**Screening crystals that contain silver for a target maximum zone-centre phonon frequency without LO shift**

This search covers 13 crystals that contain silver. It seeks a maximum zone-centre phonon frequency without LO shift of 964 cm⁻¹ (tolerance 8 cm⁻¹) and calculates it with PET-OMAD-S in UPET 0.3.1 for one candidate at a time. Candidates and their mean nearest-neighbour distance, known from earlier calculations:

| candidate | mean nearest-neighbour distance (Å) |
|---|---|
| V4AgBiO12 (P-1) | 1.77 |
| Ag3AuPd3Sb (Pmmm) | 2.78 |
| CuAgAu (I4mm) | 2.67 |
| NaAgTe (P4/nmm) | 2.98 |
| AgMo (Pmma) | 2.66 |
| CdAg5Ge2 (Pmm2) | 2.85 |
| Zn2AlAg2As (P4mm) | 2.63 |
| CuAg2 (I4/mcm) | 2.55 |
| Nb3Ag (P2/m) | 2.74 |
| BaAgTeF (P4/nmm) | 2.76 |
| TiAgPd2 (Heusler) | 2.71 |
| Al2CuAg (R3m) | 2.62 |
| Al2CuAg (P2/m) | 2.67 |

Guide for crystals that contain silver, from earlier results: a larger mean nearest-neighbour distance mostly comes with a lower maximum zone-centre phonon frequency without LO shift.

First: CuAgAu, with a maximum zone-centre phonon frequency without LO shift of 200 cm⁻¹. To bring the value up, V4AgBiO12 follows, whose mean nearest-neighbour distance of 1.77 Å is smaller. Result: 961 cm⁻¹. This is the crystal that was sought, and the search ends.